Among 11 crystals that contain zirconium, a crystal with a Debye temperature of 254.86 K, to within 20.00 K, was sought. Candidates were calculated one after another with SevenNet-0, using SevenNet 0.13.0. The candidates are listed below together with their mean atomic mass, which was known in advance.

```
candidate   structure  mean atomic mass (u)
Zr2HfTiSe8      P-4m2                    87
ZrGe2SnO8        Cmmm                    40
ZrNb3N4         P-6m2                    53
ZrTi2TaO8        Cmm2                    41
Zr3HfSi4           Pm                    71
Zr2NbCN2        P-3m1                    53
ZrHf3Mn8         P3m1                    89
ZrGeO4           Cmmm                    38
Zr4Hf2B5C        P3m1                    66
Zr4Se3S5           Cm                    64
Ba2Zr3PbO9     P4/mmm                    60
```

In earlier results for crystals that contain zirconium, crystals whose mean atomic mass was higher mostly had a lower Debye temperature. Candidates were chosen with this in mind.

The search began with ZrTi2TaO8, which gave a Debye temperature of 541.76 K.

Being too high, the result led to the choice of Zr3HfSi4, a crystal with a higher mean atomic mass of 71 u, which yielded 381.07 K.

As the value exceeded the target, the next candidate was Zr2HfTiSe8, whose mean atomic mass was higher at 87 u. The result was 200.91 K.

The search ended without a match. The results so far, together with the rule that guided the search, placed the mean atomic mass of the wanted crystal between 71 u and 87 u, but none of the untried candidates had a mean atomic mass in that range. The closest result was that of Zr2HfTiSe8, at 200.91 K.